**Biaxial strain in the (100) plane and the mean nearest-neighbour distance of ZnCu2GeTe4 (I-42m)**

This section records a search for the biaxial strain in the (100) plane at which the mean nearest-neighbour distance of ZnCu2GeTe4 (I-42m) equals 2.5965 Å to within 0.0010 Å. All runs used PBE+D3(BJ) in CP2K 2026.2. The answer has to come from runs at -1, 0, +1 and +2 %, as I cannot run at any other setting.

A first calculation at 0 % gives 2.5820 Å. So far the value is too low. Since stretching a crystal usually moves its atoms apart, I moved to +1 %, which gives 2.5885 Å. A straight line through the two latest runs points to about +2.2 %. The nearest available setting is +2 %, where I obtained 2.5960 Å. With this result the search is finished, after three runs in total.

The table below lists all runs described above, in the order in which I made them.

```json
[
  {"strain (%)": 0, "mean nearest-neighbour distance (Å)": 2.5820},
  {"strain (%)": 1, "mean nearest-neighbour distance (Å)": 2.5885},
  {"strain (%)": 2, "mean nearest-neighbour distance (Å)": 2.5960}
]
```